Among 10 crystals that contain indium, the workflow searches for one with a volume per atom of 32.8 Å³ within 0.6 Å³. The volume per atom is obtained from PBEsol calculations in SIESTA 5.4.2, one candidate at a time. The mean atomic mass of each candidate is already known and is listed below.

<table>
<tr><th>candidate</th><th>mean atomic mass (u)</th></tr>
<tr><td>Sc5InN6 (C2/m)</td><td>35.30</td></tr>
<tr><td>GaInAs2 (R3m)</td><td>83.60</td></tr>
<tr><td>ScIn3N4 (Pm-3m)</td><td>55.68</td></tr>
<tr><td>InCoNi (P6_3/mmc)</td><td>77.48</td></tr>
<tr><td>ScAlIn2N4 (I-4m2)</td><td>44.70</td></tr>
<tr><td>LiInSnO4 (Pmc2_1)</td><td>43.50</td></tr>
<tr><td>GaIn4As3P2 (Imm2)</td><td>81.57</td></tr>
<tr><td>In2CuPd3Sn2 (Pmm2)</td><td>106.23</td></tr>
<tr><td>InBN2 (R3m)</td><td>38.41</td></tr>
<tr><td>GaIn4Bi3As2 (I-4m2)</td><td>130.58</td></tr>
</table>

The choice of candidates is guided by earlier results for crystals that contain indium: there, a higher mean atomic mass mostly comes with a larger volume per atom.

The first candidate is InCoNi, with a calculated volume per atom of 13.5 Å³. The last result falls short of the target, so GaIn4Bi3As2 is calculated next, with a higher mean atomic mass of 130.58 u. It gives 32.9 Å³. That meets the target of 32.8 Å³ within the tolerance, and the search stops after two runs.